**A target transverse speed of sound among crystals of three elements**

Which of 11 crystals of three elements has a transverse speed of sound of 2.182 km/s, within 0.080 km/s? The transverse speed of sound is calculated with r2SCAN in the unnamed plane-wave code, one candidate at a time. Each candidate comes with a known mean atomic mass:

```
candidate  structure  mean atomic mass (u)
ZnCdAs4         F222                    80
TaIrO4          Cmmm                    73
AlIn2Sb3        Imm2                   104
HfZn3Al3        R-3m                    65
BiVO4         P4/nbm                    54
W2MoO9          Cmmm                    51
TaMo2N3        P-62m                    69
NbAl6W          Cmmm                    55
LaGa3Rh         I4mm                    90
ScInN2         P-3m1                    47
ZrZnN2          P3m1                    46
```

For crystals of three elements, earlier results show that the transverse speed of sound is mostly lower when the mean atomic mass is higher, so the next candidate is chosen with that in mind.

BiVO4 comes first. Its transverse speed of sound is 2.608 km/s. That is too high, so a crystal with a higher mean atomic mass comes next: HfZn3Al3, with 65 u. It gives 3.028 km/s. HfZn3Al3 goes the wrong way, which shows that mean atomic mass is not all that matters. The search continues from here. Since the value is too high, ZnCdAs4 follows, with its higher mean atomic mass of 80 u. The result is 2.178 km/s. This crystal meets the target within the tolerance, which ends the search.